### Screening crystals with the rock-salt structure by density

This report follows a search among 16 crystals with the rock-salt structure. The target is a density of 7.990 g/cm³ within 0.400 g/cm³, and we calculate each candidate with PBE in VASP 6.6.1.

For every candidate, the mean atomic mass is known in advance. The table lists it.

```
candidate  mean atomic mass (u)
TaIn                      147.9
HoSe                      122.0
SbS                        76.9
BiC                       110.5
BaNd                      140.8
CuAu                      130.3
NaH                        12.0
BBi                       109.9
KRu                        70.1
ZnBr                       72.6
GeSn                       95.7
BP                         20.9
PtC                       103.5
RuBi                      155.0
GaW                       126.8
CaSe                       59.5
```

Earlier results for crystals with the rock-salt structure show that those with a higher mean atomic mass mostly have a higher density, and this guides the choice.

The search begins with NaH. Its density is 1.414 g/cm³. The result is too low, so we move to a crystal with a higher mean atomic mass: SbS, with 76.9 u. It gives 5.215 g/cm³. By linear estimate from the last two results, the target lies near a mean atomic mass of 124.3 u. The closest remaining candidate, HoSe at 122.0 u, gives 8.107 g/cm³. This is the crystal in question, and the search ends after three runs.